Among 14 crystals of space group P-3m1, one with a Debye temperature of 257 K, within 10 K, is sought. Candidates are calculated one at a time with PET-OMAD-S in UPET.

Known values of mean nearest-neighbour distance from earlier calculations:

| candidate | mean nearest-neighbour distance (Å) |
|---|---|
| CaMg2SbAs | 2.811 |
| Ti4W5 | 2.649 |
| Na2PdC2 | 1.953 |
| Y3Zn2Tl | 3.039 |
| YIn2N3 | 2.357 |
| Al3CoRh2 | 2.504 |
| BaAl2C2 | 2.278 |
| Ga2PdSi2 | 2.478 |
| HfTiTaN3 | 2.168 |
| Y3Cu2Au | 2.950 |
| Lu2MgC2 | 2.426 |
| Ge2Pb | 2.539 |
| Ti2VCN2 | 2.086 |
| Ti3Ru2Os | 2.637 |

Among crystals of space group P-3m1, a larger mean nearest-neighbour distance mostly goes with lower values of Debye temperature, according to earlier results. The search uses this.

Calculated first, YIn2N3 gives 477 K. This is above the target. A candidate with a larger mean nearest-neighbour distance should help, and CaMg2SbAs has one, at 2.811 Å. Its result is 320 K. The last two results, joined by a straight line, suggest a mean nearest-neighbour distance of about 2.993 Å. Among the rest, Y3Cu2Au (2.950 Å) is nearest. It gives 248 K. That meets the target of 257 K, and the search stops after three runs.